We're looking through 12 crystals of the WC type for a c-axis thermal expansion coefficient at 300 K of 6.62 ×10⁻⁶/K, with a tolerance of 0.60 ×10⁻⁶/K. The c-axis thermal expansion coefficient at 300 K of each candidate is calculated with PBEsol in Quantum ESPRESSO as we go. Earlier calculations have the Debye temperature for all the candidates, listed below.

| candidate | elastic Debye temperature (K) |
|---|---|
| LiMg | 330 |
| TaC | 477 |
| CuIr | 346 |
| WC | 656 |
| TaN | 616 |
| NbN | 784 |
| AlCu | 433 |
| VN | 1069 |
| YTe | 267 |
| LiPd | 331 |
| MoC | 824 |
| WN | 513 |

Here is what guides the choice: among crystals of the WC type, a higher Debye temperature mostly goes with a smaller c-axis thermal expansion coefficient at 300 K, going by earlier results.

1. Our first calculation is for AlCu, which comes to 8.45 ×10⁻⁶/K.
2. The value is too high. A crystal with a higher Debye temperature is taken next, TaC (477 K), and gives 6.99 ×10⁻⁶/K.

Here we have it: this crystal is the one we wanted.